Goal: a band gap of 4.063 eV, to within 0.200 eV. The candidates are 13 crystals that contain oxygen. r2SCAN calculations in VASP are run for one at a time.

Earlier calculations give the formation energy of each candidate. The table lists them.

| candidate | formation energy (eV/atom) |
|---|---|
| Zn2CdO3 (I4/mmm) | -1.37 |
| AgAu3Bi4O8 (Imm2) | -0.84 |
| Mg3ZnO4 (P-6m2) | -2.63 |
| In2SiGeO7 (Cm) | -2.20 |
| MgBe3O4 (I-42m) | -2.89 |
| Zr3Hf2O10 (C2/m) | -3.79 |
| Nb2O5 (Pmmn) | -2.94 |
| NaYO2 (P6_3/mmc) | -2.89 |
| MoTeO6 (P4mm) | -1.49 |
| SnSiO4 (Pmn2_1) | -2.26 |
| HfGeO4 (P6_3mc) | -2.66 |
| Nb6PbO16 (Amm2) | -2.82 |
| SrGeCO (P3m1) | 0.11 |

For crystals that contain oxygen, earlier results help. When the formation energy is higher, the band gap is mostly smaller. The choice follows this trend.

The search begins with MoTeO6. It gives 0.957 eV.

Too low. We move to a lower formation energy and pick Nb2O5 (-2.94 eV/atom). The result is 2.700 eV.

The value is below the target. Next is Zr3Hf2O10, with a lower formation energy of -3.79 eV/atom. It gives 3.986 eV.

The result matches 4.063 eV within the tolerance. The search among the crystals stops here.